Selecting one of the crystals of space group Cm by its Young's modulus

Among 14 crystals of space group Cm, we look for one with a Young's modulus of 103.01 GPa within 10.00 GPa. The Young's modulus is calculated for one candidate at a time with MACE-MPA-0 in MACE. The table below gives the volume per atom of each candidate. All values come from earlier calculations.

```
candidate    volume per atom (Å³)
MnHg5Te4Se2                  34.0
ScAlGa3InN6                  12.7
GaIn4Sb4P                    32.6
Zr3Ti3CrN7                   10.7
Zn3HgTeS3                    23.9
Hf3Nb3C5                     12.9
Al4CoNi3Si4                  14.0
Zr3W3C5                      12.5
Ga2In4As3P3                  26.1
Ga3In2As3P2                  24.8
TiNbMo2N4                    10.5
B4SbAsP2                     13.9
ZrTa3WC5                     11.4
Ru8Si7Ge                     14.0
```

We rely on a trend found in earlier results for crystals of space group Cm. A larger volume per atom there mostly comes with a lower Young's modulus. This trend informs which candidate to try.

1. The first calculation, for Zr3W3C5, gives 349.60 GPa.
2. Too high a result calls for a larger volume per atom. The candidate Ga2In4As3P3, at 26.1 Å³, gives 71.20 GPa.
3. A linear estimate from the last two results places the target near a volume per atom of 24.5 Å³. The closest remaining candidate is Ga3In2As3P2, at 24.8 Å³, which gives 76.64 GPa.
4. Since the value is too low, Zn3HgTeS3 is taken next for its smaller volume per atom of 23.9 Å³. The result is 50.63 GPa.
5. Against expectation, the result for Zn3HgTeS3 is further from the target. The volume per atom gives only a rough guide. Since the value is too low, Al4CoNi3Si4 is taken next for its smaller volume per atom of 14.0 Å³. The result is 109.08 GPa.

The crystal therefore meets the target. No further candidates were examined.